**Locating a chosen density among crystals of two elements**

This section searches 12 crystals of two elements for a crystal with a density of 5.33 g/cm³, to within 0.30 g/cm³. Each candidate in turn is calculated in MACE with MACE-MPA-0. The following table gives the mean atomic mass, known already, for all candidates.

```
candidate,structure,mean atomic mass (u)
LiAl7,P-6m2,24
PdTe2,CdI2 type,121
HfAl2,P6_3/mmc,77
Pd2Pt3,C2/m,160
TiMo5,P4/mmm,88
Ti2Ag,P6_3/mmc,68
FeSb3,Im-3,105
LaH2,fluorite,47
Ge5Sn,Imm2,80
Ga4C,Pm-3m,58
HfCu,CsCl type,121
Y2In,P6_3/mmc,98
```

In the search that follows, one guide is the trend seen earlier for crystals of two elements: where the mean atomic mass is higher, the density is mostly higher as well.

1. The first candidate is Y2In, whose density comes out at 5.72 g/cm³.
2. The result lies above the target. The next candidate therefore has a lower mean atomic mass, namely TiMo5 at 88 u, and gives 9.26 g/cm³.
3. Against expectation, the calculation for TiMo5 leads away from the target. Since the mean atomic mass does not account for everything, more candidates have to be tried. Being too high, the value points to a lower mean atomic mass. Accordingly, LaH2 (47 u) is calculated next, giving 5.28 g/cm³.

With this result inside the tolerance, the search among the crystals stops here.